Which of 11 cadmium vacancies in crystals that contain sulfur has a defect formation energy of 4.08 eV, within 0.08 eV? The defect formation energy is calculated with PBE in the unnamed plane-wave code, one candidate at a time.

Earlier calculations give the maximum shift of a host atom for each candidate. The values are listed below.

```
candidate      crystal structure                                                               defect  max. shift of a host atom (Å)
CdS                        I-4m2  Cd vacancy, +2% biaxial strain in the (001) plane, cell of 31 atoms                            0.1
ZnCd3Se3S                    R3m                                         Cd vacancy, cell of 31 atoms                            0.2
Cd4SeS3                     P3m1                           Cd vacancy (site 1 of 4), cell of 31 atoms                            0.2
Cd2SeS                        Pm                           Cd vacancy (site 2 of 8), cell of 31 atoms                            0.1
ZnCd3Se2S2                    Cm                  Cd vacancy (next to 2 S and 2 Se), cell of 31 atoms                            0.2
Cd6TeSe2S3                    Cm                           Cd vacancy (site 6 of 6), cell of 35 atoms                            0.2
MgCd4Te4S                     Cm                           Cd vacancy (site 4 of 4), cell of 29 atoms                            0.3
Zn3Cd3TeSe3S2               P31m                                         Cd vacancy, cell of 35 atoms                            0.4
CdCu2SnS4                  I-42m                                         Cd vacancy, cell of 31 atoms                            0.1
CdHgSeS                     P3m1                                         Cd vacancy, cell of 35 atoms                            0.2
Zn4Cd2Te3S3                   Cm                  Cd vacancy (next to 2 S and 2 Te), cell of 35 atoms                            1.0
```

Earlier work on cadmium vacancies in crystals that contain sulfur links maximum shift of a host atom to defect formation energy. A larger maximum shift of a host atom mostly comes with a lower defect formation energy. The choice of candidates follows this.

The first candidate is the Cd vacancy in Cd6TeSe2S3. Its defect formation energy comes out at 3.37 eV. The result is below the target, so we pick a crystal with a smaller maximum shift of a host atom. This is the Cd vacancy in CdS, with 0.1 Å. It yields 4.10 eV. This crystal is the one we were looking for. The search ends after two runs.